### The formation energy of crystals of space group R3m that contain nitrogen and the search for a target value

The question is which of 11 crystals of space group R3m that contain nitrogen reaches a formation energy of -0.79 eV/atom, to within 0.06 eV/atom. Each candidate is calculated in turn using PBE in Quantum ESPRESSO. Values of mean nearest-neighbour distance from earlier calculations are collected for all candidates in the following table.

| candidate | mean nearest-neighbour distance (Å) |
|---|---|
| YSc3AlN5 | 2.239 |
| Al2In2BN5 | 1.845 |
| CrMoCN | 2.045 |
| GaIn4N5 | 2.113 |
| InBN2 | 1.713 |
| ScAl2In2N5 | 1.994 |
| ZnGeN2 | 1.892 |
| NbVCN | 2.118 |
| CdGeN2 | 1.947 |
| Al3CoN | 1.901 |
| ZrHfCN | 2.302 |

The choice was guided by earlier results for crystals of space group R3m that contain nitrogen, among which those with a larger mean nearest-neighbour distance mostly have a lower formation energy.

We start with ZrHfCN, which gives a formation energy of -1.41 eV/atom. The result is below the target, so we choose a crystal with a smaller mean nearest-neighbour distance, namely NbVCN (2.118 Å). It gives -0.78 eV/atom. The search stopped here, since this crystal gives the required value within the tolerance.